Which of 12 crystals of space group P-43m has a shear modulus of 27 GPa, within 1 GPa? Candidates were calculated one after another with PET-OMAD-S in UPET. Below, the candidates are listed together with their mean nearest-neighbour distance, taken from earlier calculations.

```
candidate,mean nearest-neighbour distance (Å)
B4SbP3,2.01
Mg3ZnS4,2.38
SrLi3GaTe4,2.76
In4Sb3As,2.73
Al3GaSb4,2.66
In4SbAs3,2.67
AlIn3As4,2.54
Ga4Sb3P,2.50
Ga4As3N,2.20
Al4P3N,2.12
In4P3N,2.34
Si5Sn3,2.46
```

The choice of the next candidate was based on earlier results for crystals of space group P-43m, in which a larger mean nearest-neighbour distance mostly accompanies a lower shear modulus.

Starting with SrLi3GaTe4, we obtain a shear modulus of 6 GPa. The result falls short of the target. Moving to a smaller mean nearest-neighbour distance, we calculated AlIn3As4 (2.54 Å) and obtained 27 GPa. Accordingly, this is the crystal being sought, found after two runs.